The aim is to find the pressure at which the mean nearest-neighbour distance of ScAlO3 (I4/mcm) comes to 1.9130 Å, within 0.0020 Å. Calculations with WC in SIESTA are used for this. Calculations are possible at 0, 4, 8 and 16 GPa and at no other settings.

The initial run at 16 GPa gives a value of 1.8766 Å. It is known that pressure usually brings the atoms closer together. With the current value too low, this points to 4 GPa as the next setting, which gives 1.9029 Å.

The last two runs, joined by a straight line, point to about -0.6 GPa. At 0 GPa, the nearest setting available, the result is 1.9130 Å. This is within the tolerance, and the search ends here.